Target band gap for V2O5 (Pmmn) through adjustment of the biaxial strain in the (001) plane

We want to find the biaxial strain in the (001) plane at which V2O5 (Pmmn) has a band gap of 2.255 eV, give or take 0.002 eV. The runs use MS2 in VASP. Before these calculations, the structures were relaxed with a different method, r2SCAN. We can run the calculation at -3.6, -2.4, -1.2 and 0 %, and at no other setting.

The first run, at -1.2 %, gives 2.148 eV.

Since the result is too low and the direction is not yet known, a second run follows at 0 %, giving 1.978 eV.

From the last two runs, a linear estimate gives about -2.0 %. At -2.4 %, the nearest available setting, the result is 2.248 eV.

The last step went the right way but not far enough, so we go on to -3.6 %. It gives 2.254 eV.

The result lies within the tolerance, which completes the search after four runs.